# Determination of the share of Co replaced by Mn yielding a specified density of states near the Fermi level for Fe4Co3Pt (P4/mmm)

A density of states near the Fermi level of 1.053 states/eV per atom, within 0.020 states/eV per atom, was sought for Fe4Co3Pt (P4/mmm) by varying the share of Co replaced by Mn. All runs were performed with PBE in SIESTA. No settings other than 0, 33.3, 66.7 and 100 % can be used in the calculations.

Initially, a value of 1.248 states/eV per atom was obtained at 100 %. Since the first run, at the outermost setting, gave too high a value, only one direction was left open. Accordingly, 66.7 % was examined next, and 1.043 states/eV per atom was obtained. As this falls within the tolerance, no further settings were examined. By interpolation between the runs, a value of exactly 1.053 states/eV per atom would be reached at about 68.3 %.